To find the pressure at which the minimum direct gap of Ba2LaTaO6 (Pmm2) is 4.5 eV, within 0.1 eV, I ran a series of calculations with HSE06@PBE in GPAW. For the structures, I took the ones previously relaxed with PBEsol. I should add that I can only run the calculations at 0, 2, 4 and 8 GPa and at nothing in between.

At 0 GPa, the first calculation came out at 4.9 eV. Because the run at the end of the range already gave too high a value, the remaining candidates all lay on one side of it. Of those, 2 GPa was next, and it gave 4.8 eV. The last two runs, joined by a straight line, point to about 8.0 GPa. I ran the nearest setting available, 8 GPa, which came out at 3.7 eV. Drawing a straight line through the last two results puts the target at roughly 3.6 GPa. The closest setting I could use was 4 GPa, and there the result was 4.5 eV. Since this lies within the tolerance, the search was complete after four runs.